Looking for the biaxial strain in the (001) plane that puts the volume per atom of PbTiO3 (I4/m) at 16.001 Å³ to within 0.070 Å³, using PBE calculations in VASP 6.6.1. The available settings are limited to -3, -1.5, 0, +1.5 and +3 %, and the answer must be sought among these.

The first run, at −3 %, gives 14.599 Å³.

0 % is the next setting to try, since the current value is too low and stretching a crystal usually gives it more volume. It comes out at 15.269 Å³.

From a straight line through the two latest results, the target should be near +3.3 %. At +3 %, the closest option, the result is 15.962 Å³.

Close enough to 16.001 Å³, so we're done.